Runs with PET-OMAD-S in UPET 0.3.1 determine at which biaxial strain in the (0001) plane the minimum optical phonon frequency of Li2MoSnO6 (R-3) comes to 166.64 cm⁻¹, within 1.00 cm⁻¹. Only the settings -4.5, -3, -1.5 and 0 % are accessible to the calculations.

We start at 0 % and obtain 145.95 cm⁻¹. With the value of the first run too low at the extreme setting, the search can proceed in one direction only. It continues with -3 %, giving 167.34 cm⁻¹. This satisfies the target within tolerance, and the search ends. An interpolation between runs gives about -2.90 % for exactly 166.64 cm⁻¹.